For SnS2 (Fd-3m) we ask which share of Sn replaced by Hf gives a density of 4.362 g/cm³ within 0.090 g/cm³. The answer comes from a series of PBEsol calculations carried out in SIESTA 5.4.2. We can only run the calculation at the following settings: 0, 25, 50, 75 and 100 %.

We start at 50 % and obtain 5.134 g/cm³. The value is above the target, but one run does not show the direction. So we try 75 %, which gives 5.593 g/cm³. A straight line through the last two runs reaches the target at about 8 %. The nearest setting available is 0 %, and it gives 4.299 g/cm³. This matches the target of 4.362 g/cm³ within the tolerance, so the search stops after three runs.